**Setting the strain along [001] under uniaxial stress for a given density of Ba4BiSb2AsO12 (I4/mmm)**

The question is at which strain along [001] under uniaxial stress the density of Ba4BiSb2AsO12 (I4/mmm) reaches 7.04 g/cm³, within 0.01 g/cm³. It is answered by PET-MAD-S 1.6 calculations in UPET 0.3.1. The runs are restricted to -1, 0, +1 and +2 %.

A starting run at +2 % yields 6.99 g/cm³. Because stretching a crystal usually lowers its density, a value that is too low indicates on which side the next setting should lie. The setting 0 % was taken and yielded 7.08 g/cm³. A straight line through the last two runs reaches the target at about +0.9 %. The nearest available setting, +1 %, gives 7.04 g/cm³. With this, the target of 7.04 g/cm³ is met within the tolerance, and the search is ended.